## Target mean nearest-neighbour distance in crystals of space group P4mm that contain molybdenum

The question is which of 11 crystals of space group P4mm that contain molybdenum has a mean nearest-neighbour distance of 2.5418 Å, within 0.0200 Å. The mean nearest-neighbour distance is calculated with PBEsol in the unnamed code, one candidate after the other.

For all candidates, the mean atomic mass is known in advance:

| candidate | mean atomic mass (u) |
|---|---|
| TiTaMo2 | 105.2 |
| Mo2Si3Ge | 58.1 |
| TaWMo2N2 | 97.5 |
| HfTi2MoN4 | 53.3 |
| CuRhMo2 | 89.6 |
| TiCo3Rh3Mo | 78.7 |
| ZrTiMo2N4 | 48.4 |
| TiTaAlMo | 87.9 |
| TaW2Mo | 161.1 |
| TaV2MoGe2 | 87.3 |
| CuRuMo2 | 89.1 |

Earlier results for crystals of space group P4mm that contain molybdenum show that those with a higher mean atomic mass mostly have a larger mean nearest-neighbour distance. This guides the choice.

The first candidate is HfTi2MoN4. Its mean nearest-neighbour distance comes out as 2.0946 Å. The result is below the target. Next is TiTaMo2, whose mean atomic mass is higher, at 105.2 u. It gives 2.7162 Å. By a straight line through the last two points, the target lies at a mean atomic mass near 90.6 u. We pick CuRhMo2, with 89.6 u. It gives 2.6088 Å. A straight line through the last two results puts the target at a mean atomic mass of about 79.9 u. Among those left, TiCo3Rh3Mo comes nearest (78.7 u). It gives 2.5372 Å. This is the crystal the search looked for.